The question is which of 14 point defects in crystals that contain aluminium has a maximum gap near the Fermi level of 4.552 eV, within 0.100 eV. The maximum gap near the Fermi level is calculated for one candidate at a time with PBE in Quantum ESPRESSO.

For each candidate, the change in volume per atom is known from previous calculations and is shown below.

```
candidate  crystal structure                      defect  change in volume (%)
GaAlN2                    Pm                     6.25% C                   0.7
AlAs             zinc blende  Mg-doped, cell of 32 atoms                   0.9
ScAlO3                   R3c                    12.5% Co                   0.0
Sc3AlN4                 R-3m  Si-doped, cell of 32 atoms                  -1.0
HfAlN2F                P-6m2                    16.7% Zn                   1.3
AlP                 wurtzite                     12.5% S                  -0.3
AlInCdO4                 R3m  Si-doped, cell of 28 atoms                   0.0
ScAlCl6                  R-3  Hg-doped, cell of 32 atoms                   3.1
Al4AsP3                 Amm2  Hg-doped, cell of 32 atoms                   1.2
LaYAl2O6                 R32  Ba-doped, cell of 40 atoms                   1.8
ScAl2InO6                 R3   W-doped, cell of 40 atoms                   0.7
CaAlF5                  C2/c  Pb-doped, cell of 28 atoms                   7.3
AlInS3                   R-3                      25% Cd                   0.3
AlInO3                   R32                      25% Cd                   5.9
```

Earlier results for point defects in crystals that contain aluminium show that those with a larger change in volume per atom mostly have a larger maximum gap near the Fermi level, which helps guide the choice of the next candidate. The first candidate is Mg-doped AlAs, and its maximum gap near the Fermi level comes out at 1.491 eV. That is too low, so the next candidate should have a change in volume per atom that is larger: Pb-doped CaAlF5, with 7.3 %. It gives 4.536 eV. This is the crystal we were looking for, so the search stops here.